Determination of the biaxial strain in the (0001) plane that sets the minimum direct gap of W2TeSe3 (P3m1)

This section determines the biaxial strain in the (0001) plane for which W2TeSe3 (P3m1) has a minimum direct gap of 1.696 eV, with a tolerance of 0.040 eV. The calculations were done with GPAW 26.7.0 at the GLLB-SC level. The input structures were relaxed with r2SCAN+rVV10 prior to this work. Permitted settings for the runs: -3, -1.5, 0, +1.5 and +3 %.

Run 1 at 0 % gives 1.399 eV. The result falls short of the target. A second run at +1.5 %, needed to establish the direction, yields 1.113 eV.

A straight line through the last two points meets the target at about -1.6 %, so the next run is at -1.5 %, the nearest available setting. It gives 1.705 eV. This is within the tolerance, and the search ends.